Reaching a chosen minimum direct gap in Hf3Se2S4 (single layer) by adjusting biaxial strain in its plane

For Hf3Se2S4 (single layer), we search for the biaxial strain in its plane that yields a minimum direct gap of 1.078 eV, allowing a deviation of 0.020 eV. Each trial is a calculation with PBE in GPAW. A run is possible at each of -1.5, -0.75, 0, +0.75 and +1.5 %, and these are the only settings we can use.

The search opens with a run at -0.75 %, and the result is 0.997 eV.
The result is too low, but a single run leaves the direction open. A second calculation at 0 % gives 1.083 eV.
This lies within the tolerance of the target, so the search ends here.